The volume per atom of Rb2S (antifluorite) as a function of biaxial strain in the (110) plane

We seek the biaxial strain in the (110) plane that brings the volume per atom of Rb2S (antifluorite) to 37.2 Å³. The tolerance is 0.1 Å³. Calculations use PBEsol in VASP 6.6.1. Calculations are available only at -1.2, 0, +1.2 and +2.4 %.

The first run, at 0 %, gives 37.7 Å³. So far the value is too high. The next setting is −1.2 %, chosen because stretching a crystal usually gives it more volume. It gives 37.2 Å³. The result lies within the tolerance. The search ends after two runs.